# Maximum atomic spin moment among crystals that contain rhenium

Calculations with PBE in VASP 6.6.1, done one candidate at a time, are used to find which of 8 crystals that contain rhenium has a maximum atomic spin moment of 1.4 μB within 0.1 μB. The geometries used here come from an earlier relaxation with PBEsol.

Each candidate's density of states near the Fermi level, taken from earlier calculations, is shown in the following table.

| candidate | structure | DOS within 0.2 eV of the Fermi level (states/eV per atom) |
|---|---|---|
| CrReSe6 | P4/m | 0.66 |
| Mn3In2Re3C2 | Pmmm | 0.77 |
| Mn3In2Re3C2 | P-4m2 | 0.77 |
| Mn2ReSnC | P4/mmm | 0.57 |
| CrReTe6 | P4/m | 0.83 |
| Mn3In2Re3C2 | P4mm | 0.94 |
| CsGaRe2O6 | P4/mmm | 0.57 |
| SrCaScReO6 | F-43m | 0.41 |

Earlier results for crystals that contain rhenium show that those with a higher density of states near the Fermi level mostly have a larger maximum atomic spin moment. This guides the choice among the candidates.

The first candidate is SrCaScReO6, with a maximum atomic spin moment of 0.7 μB.

The value is below the target. A candidate with a higher density of states near the Fermi level, Mn2ReSnC at 0.57 states/eV per atom, gives 1.4 μB.

Here the crystal that was looked for is found, and no further candidates are needed.